## Finding a crystal with a wanted density among crystals of space group C2/m

The task is to pick from 16 crystals of space group C2/m the one whose density is 7.19 g/cm³, to within 0.10 g/cm³. Each candidate in turn is calculated with PET-OMat-S+D3(BJ), using UPET 0.3.1.

The mean atomic mass is already known for each candidate.

| candidate | mean atomic mass (u) |
|---|---|
| Sb4Te3S3 | 97 |
| Sb2As2Te3Se3 | 101 |
| BiSbTe3 | 143 |
| MgSiO3 | 20 |
| SnO2 | 50 |
| ZrHfSn2Se4S4 | 79 |
| YCl3 | 49 |
| Y2ScAlN4 | 38 |
| Bi2Te3 | 160 |
| AlSe | 53 |
| HfSeS | 97 |
| InBr3 | 89 |
| ZrHfSe4 | 98 |
| GeSn2Se6 | 87 |
| Y2ScInN4 | 49 |
| Y2ScGaN4 | 44 |

Among crystals of space group C2/m, those with a higher mean atomic mass mostly have a higher density, according to earlier results. The search follows this. First comes GeSn2Se6, with a result of 5.96 g/cm³. The value is too low. Next comes Sb2As2Te3Se3, whose mean atomic mass is higher, at 101 u. It gives 6.24 g/cm³. Assuming a straight line through the last two results, the target lies at a mean atomic mass of about 148 u. We pick BiSbTe3, whose mean atomic mass of 143 u is closest, and get 7.17 g/cm³. The target was 7.19 g/cm³, and this crystal meets it. We stop after three runs.